The aim is to find the strain along [010] under uniaxial stress at which AlGa2InO6 (Cm) has a minimum direct gap of 2.193 eV, within 0.006 eV. The minimum direct gap is calculated with PBEsol in the unnamed plane-wave code. Only the settings 0, +1, +2 and +3 % are accessible to the calculations.

At +1 %, the first calculation yields 2.235 eV. The result exceeds the target, and one run gives no direction. The second run, at 0 %, yields 2.274 eV. Fitting a straight line to the last two results puts the target near +2.1 %. The run is made at +2 %, the nearest available setting, and gives 2.192 eV. This meets the target of 2.193 eV: at +2 % the value is 2.192 eV. The search took three runs.